## Finding the thickness of a hydrogen-capped film with (11-20) faces that gives GeSiC2 (R3m) the minimum direct gap we want

This example shows how to search for the thickness of a hydrogen-capped film with (11-20) faces that brings the minimum direct gap of GeSiC2 (R3m) to 3.3 eV, within 0.1 eV. Each run is a BLYP+D3 calculation in SIESTA 5.4.2. Before these calculations, the crystal structures were relaxed with a different method, PBEsol. We are limited to a fixed set of settings here, namely 4.7, 6.3, 7.9 and 9.5 Å, so no other values can be chosen.

The first run, at 6.3 Å, gives 2.9 eV. Since the result is too low and one point tells us nothing about the direction, we add a run at 7.9 Å. This gives 2.6 eV. That step took us away from the target, so the next run is at 4.7 Å, on the other side. This gives 3.3 eV. That is close enough to the target of 3.3 eV, and we can stop.